Calculations with rVV10 in the unnamed code serve to establish the strain along [0001] under uniaxial stress at which ScGeSb3S7 (P3m1) attains a volume per atom of 23.44 Å³, within 0.02 Å³. The available runs are restricted to the settings -3, -2, -1 and 0 %.

Starting at 0 %, the calculation returns 23.75 Å³. As the current value is too high and stretching a crystal usually gives it more volume, the search moves to −1 %. The result there is 23.59 Å³.

A straight line through the last two runs reaches the target at about −1.9 %. The nearest available setting is −2 %, which gives 23.44 Å³. With 23.44 Å³ at −2 %, the target of 23.44 Å³ is met. In total, three runs were needed.